### Matching a desired Young's modulus within a set of crystals of space group Pmn2_1

The question here is which of 9 crystals of space group Pmn2_1 has a Young's modulus of 37.86 GPa, within 7.00 GPa. The Young's modulus is calculated with PET-OMAD-S in UPET, one candidate at a time.

The table below lists the mean nearest-neighbour distance of each candidate, taken from earlier calculations.

| candidate | mean nearest-neighbour distance (Å) |
|---|---|
| NbBiTe4 | 2.8241 |
| ZrHfSi2 | 2.5785 |
| LiCuI2 | 2.6185 |
| InPd2As | 2.5866 |
| InCuAg2 | 2.7914 |
| Cd2SeS | 2.5491 |
| GaAlN2 | 1.9095 |
| AlGa2SbAs2 | 2.4835 |
| RuTeSe | 2.5127 |

The choice is guided by a trend seen in earlier results for crystals of space group Pmn2_1: a larger mean nearest-neighbour distance mostly comes with a lower Young's modulus. For RuTeSe, the first candidate, the result is 155.83 GPa. This is too high, so we turn to a crystal with a larger mean nearest-neighbour distance: NbBiTe4, with 2.8241 Å. It gives 40.50 GPa. This crystal is the one we were looking for, found after two runs.